Among 11 crystals of three elements, one with a formation energy of -0.685 eV/atom (tolerance 0.070 eV/atom) is sought. Candidates are calculated one after the other with RPBE in SIESTA. The table below gives the volume per atom of the candidates, as obtained in earlier calculations.

| candidate | structure | volume per atom (Å³) |
|---|---|---|
| TiNbN2 | P4/mmm | 10.5 |
| TiNbCl6 | Fm-3m | 28.7 |
| Hf6BiSb | P-6m2 | 22.9 |
| La4AsN3 | Pm-3m | 22.4 |
| SrLa2In | Heusler | 37.0 |
| Hf3NbN4 | R-3m | 11.7 |
| Mg3ZnO4 | Cmmm | 10.2 |
| NbMoN2 | P6_3/mmc | 10.7 |
| Ga2PN | P3m1 | 16.9 |
| BaAgBi | P6_3/mmc | 35.7 |
| TlNiF3 | cubic perovskite | 14.8 |

Among crystals of three elements, a larger volume per atom has mostly gone together with a higher formation energy in earlier results. The search uses this as a guide.

1. The search begins with SrLa2In. Its calculated formation energy is -0.151 eV/atom.
2. That is above the target, so we choose TiNbCl6, whose volume per atom of 28.7 Å³ is smaller. It gives -1.367 eV/atom.
3. A straight line through the last two results places the target at a volume per atom of about 33.4 Å³. The closest remaining candidate is BaAgBi (35.7 Å³), which gives -0.719 eV/atom.

Since this is within the tolerance of the target, no further crystals need to be examined.